Among 11 crystals of space group R-3m, a crystal with a maximum zone-centre phonon frequency without LO shift of 148.80 cm⁻¹, within 20.00 cm⁻¹, is sought. Each maximum zone-centre phonon frequency without LO shift comes from a PET-OMAD-S calculation in UPET 0.3.1, done one candidate after another.

The mean atomic mass of each candidate is already known and is listed below.

```
candidate,mean atomic mass (u)
LiYSe2,63
Al2Cu5Rh,59
Ga13Ge2,70
IrPb,200
Y4Se3,85
NaAg4Sb2,100
Sc4GaN5,32
TiTaC2,63
LiSbS2,48
ZrSn3Se8,90
HfTaC2,96
```

Earlier results for crystals of space group R-3m show that those with a higher mean atomic mass mostly have a lower maximum zone-centre phonon frequency without LO shift, and this guides the choice. For the first candidate, LiYSe2, the result is 277.47 cm⁻¹. Too high. Next comes ZrSn3Se8, whose mean atomic mass is higher at 90 u, and it gives 232.90 cm⁻¹. Since the result is too high, NaAg4Sb2 is chosen for its higher mean atomic mass (100 u). It gives 154.60 cm⁻¹. This matches the target of 148.80 cm⁻¹ within the tolerance, and after three runs the crystal sought has been found.